## Finding the pressure for a set lattice parameter c in KNaTa2S6 (P4/mmm)

Here, PBEsol calculations in the unnamed plane-wave code locate the pressure that gives KNaTa2S6 (P4/mmm) a lattice parameter c of 9.59 Å to within 0.01 Å. Only the settings 0, 2, 4 and 8 GPa are available for this search.

The initial setting is 8 GPa, and the result is 9.35 Å. The current value is too low. It is known that pressure usually shortens the lattice parameters. This points the search to 4 GPa, and the run there gives 9.46 Å.

A straight line through the last two runs reaches the target at about −0.7 GPa. The nearest available setting is 0 GPa, and it gives 9.59 Å. This meets the target: 0 GPa gives 9.59 Å, after three runs.